## Tuning the band gap of ScZnGaO4 (R3m) by biaxial strain in the (0001) plane

At what biaxial strain in the (0001) plane does the band gap of ScZnGaO4 (R3m) equal 2.54 eV to within 0.01 eV? This is determined by PBEsol calculations in SIESTA. Structures: relaxed with r2SCAN prior to these calculations. The set of permitted settings is restricted to -1.2, 0, +1.2 and +2.4 %.

The first run, at 0 %, gives 2.46 eV. Result below target, direction unknown. Second run at -1.2 %: 2.42 eV. A straight line through the two most recent runs puts the target at roughly +2.4 %. The next run uses +2.4 %, the closest possible setting, and yields 2.54 eV. The result lies within the tolerance, so the search ends here.